## Search among crystals that contain tin for a given effective hole mass

The question is which of 11 crystals that contain tin reaches an effective hole mass of 1.98 mₑ, within 0.09 mₑ. Candidates are calculated one after another using LDA in GPAW 26.7.0. Geometries come from an earlier relaxation with PBE.

Minimum direct gap of each candidate, from earlier calculations:

| candidate | structure | minimum direct gap (eV) |
|---|---|---|
| SnPbCl4 | R-3m | 2.907 |
| ZnCdSn2O6 | R3 | 0.994 |
| GeSnO3 | Amm2 | 2.018 |
| Si4SnC5 | Imm2 | 0.997 |
| SiGeSn2O8 | Immm | 1.026 |
| SrSnSe2 | R-3m | 0.965 |
| Hf2SiSnO8 | I-4m2 | 3.231 |
| SiGeSn2O8 | Cmmm | 1.007 |
| GeSnO4 | P-42_1m | 0.537 |
| Ba2SrSn3O9 | P-3m1 | 0.626 |
| TiSn3O8 | Immm | 1.388 |

Among crystals that contain tin, a larger minimum direct gap has mostly gone with a larger effective hole mass in earlier results, so that guides which candidate to try.

A first calculation for SrSnSe2 gives 0.33 mₑ. To raise the result, the next crystal has a larger minimum direct gap: SnPbCl4, at 2.907 eV. Its calculation gives 1.54 mₑ. That is below the target, so the next candidate should have a larger minimum direct gap: Hf2SiSnO8, whose minimum direct gap is 3.231 eV. It gives 3.46 mₑ. Search closed without a match. The results so far and the search rule put the wanted minimum direct gap between 2.907 eV and 3.231 eV, but no untried candidate falls in that range. Closest: SnPbCl4, at 1.54 mₑ.